## On the strain along [110] under uniaxial stress at which SnO2 (rutile) attains a set volume per atom

Sought: the strain along [110] under uniaxial stress at which the volume per atom of SnO2 (rutile) reaches 12.09 Å³, within 0.01 Å³. This is answered by calculations with r2SCAN in the unnamed code. Runs are restricted to the settings -0.8, 0, +0.8 and +1.6 %.

The first run is made at −0.8 %. Result: 12.02 Å³.

The value so far is too low. Since stretching a crystal usually gives it more volume, +0.8 % was run next. It gave 12.16 Å³.

A straight line through the two latest results meets the target at about 0.00 %. The setting 0 % is taken as nearest and gives 12.09 Å³.

With this, the target of 12.09 Å³ is matched within the tolerance. The search ends here.